The task is to find, among 10 crystals that contain hafnium, a crystal with a density of 12.5 g/cm³ to within 0.2 g/cm³. Each candidate is calculated in turn with MS0 in VASP 6.6.1.

The following table collects the mean atomic mass, which is known in advance for all candidates.

| candidate | structure | mean atomic mass (u) |
|---|---|---|
| Hf2N | Pnnm | 123.66 |
| MgHfO3 | R-3 | 50.16 |
| HfSe2 | P2_1/c | 112.14 |
| HfTiGe | P4/nmm | 99.66 |
| HfInAu | half-Heusler | 163.43 |
| ZrHf3O8 | I-42m | 62.89 |
| Hf2GaC | P6_3/mmc | 109.68 |
| HfRu2Si2 | I4/mmm | 87.36 |
| Zr3HfO8 | I-42m | 48.35 |
| HfO2 | P4_2/nmc | 70.16 |

Earlier results for crystals that contain hafnium show that those with a higher mean atomic mass mostly have a higher density, and this guided the choice of candidates. The first calculation, for HfSe2, yields 8.0 g/cm³. The value falls short of the target, so the next candidate has a higher mean atomic mass. This is HfInAu, with 163.43 u, and it gives 12.5 g/cm³. This is the crystal that was sought, and the search ends here.